**Searching over the biaxial strain in its plane for a wanted minimum direct gap of ZrBrN (single layer)**

The minimum direct gap of ZrBrN (single layer) depends on the biaxial strain in its plane. We look for the biaxial strain in its plane that gives 3.230 eV, within 0.020 eV. For this we run HSE06 calculations in VASP. Before these calculations, all structures were relaxed with PBEsol. Only a fixed set of settings is available. These are -2, -1, 0, +1 and +2 %.

We begin with -2 %. This gives 3.331 eV.

The first run used the setting at one end of the range, and its result was too high. Only settings on one side of it are left. The next run uses -1 %. It gives 3.235 eV.

This result matches 3.230 eV within the tolerance. So the search is complete.